For ScInN2 (Pmm2), where does the density hit 6.483 g/cm³, to within 0.010 g/cm³, as we vary the biaxial strain in the (001) plane? We find out with PBEsol in VASP 6.6.1. Keep in mind, though, that runs are possible at -1.5, -0.75, 0, +0.75 and +1.5 % and nowhere in between.

Beginning at +1.5 %, the result is 6.409 g/cm³. The value so far is too low, and since stretching a crystal usually lowers its density, the next setting to try is 0 %, which gives 6.547 g/cm³. The linear estimate from the last two runs is about +0.70 %. We take +0.75 %, as close as we can get, which gives 6.478 g/cm³. So we have hit the target of 6.483 g/cm³ within the tolerance, and it took three runs in total.